The goal is the pressure at which CsOs2O6 (Fd-3m) has a density of 7.7 g/cm³, to within 0.1 g/cm³. Each run uses r2SCAN in the unnamed code. Calculations can be done for 0, 3, 6, 9 and 12 GPa and for no other setting.

We start at 9 GPa and get 8.2 g/cm³. Current value: too high. Because pressure raises the density, we move to 3 GPa. Result: 7.9 g/cm³.

By a linear estimate, the target lies at about -1.0 GPa. The closest available setting is 0 GPa, and it gives 7.7 g/cm³. This is within the tolerance. The search ends.

The following table gathers the runs above in the order made.

| pressure (GPa) | density (g/cm³) |
|---|---|
| 9 | 8.2 |
| 3 | 7.9 |
| 0 | 7.7 |